The question: at which thickness of a film with (100) faces does the mean nearest-neighbour distance of CoCu (C2/m) reach 2.427 Å, within 0.002 Å? Calculations with PET-OMat-S in UPET answer it. Only the settings 4.1, 8.2, 12.3 and 16.5 Å are open to us.

At 12.3 Å, the first run yields 2.436 Å.

Too high so far. We cannot yet tell which way to move. The second run, at 8.2 Å, yields 2.426 Å.

The result is close enough to 2.427 Å. The search is complete after two runs.